Sought here is the strain along [11-20] under uniaxial stress that gives Si4SnC5 (P3m1) a band gap of 0.703 eV within 0.020 eV. The values come from PBEsol in VASP 6.6.1. Sampling is restricted to 0, +1.5, +3 and +4.5 %, with nothing in between.

The search begins at 0 %, with a result of 0.881 eV.

Starting from an extreme setting gave a value that was too high. That leaves settings on one side only, and +1.5 % comes next, with a result of 0.800 eV.

Drawing a straight line through the last two points puts the target near +3.3 %, so +3 % comes next and gives 0.706 eV.

The target of 0.703 eV is met within the tolerance, and the search is complete after three runs.